Which of 12 crystals of space group Pm-3m has a maximum atomic spin moment of 1.60 μB, within 0.10 μB? The maximum atomic spin moment is calculated with r2SCAN in VASP 6.6.1, one candidate at a time. Earlier calculations have given the volume per atom for every candidate. These values are collected below.

\begin{tabular}{lr}
\hline
candidate & volume per atom (Å³) \\
\hline
Ni4N & 10.10 \\
Mg3NiO4 & 9.14 \\
Ti3VN4 & 9.43 \\
PrB6 & 10.15 \\
Mn4Co8PbSb3 & 13.46 \\
Sm3InN & 25.03 \\
Fe3RhN & 11.34 \\
GdRh3B & 14.80 \\
Mn3AlC & 12.42 \\
Co4N & 10.20 \\
Fe3NiN & 10.74 \\
Zr3VN4 & 11.59 \\
\hline
\end{tabular}

Earlier results for crystals of space group Pm-3m show that a larger volume per atom mostly goes with a larger maximum atomic spin moment. This is used to guide the choice of candidates.

The first crystal calculated is Fe3RhN, with a maximum atomic spin moment of 2.92 μB. Since the result is too high, a smaller volume per atom is required. The candidate Ti3VN4 (9.43 Å³) gives 1.61 μB. The crystal looked for is thus identified, its result matching the target of 1.60 μB.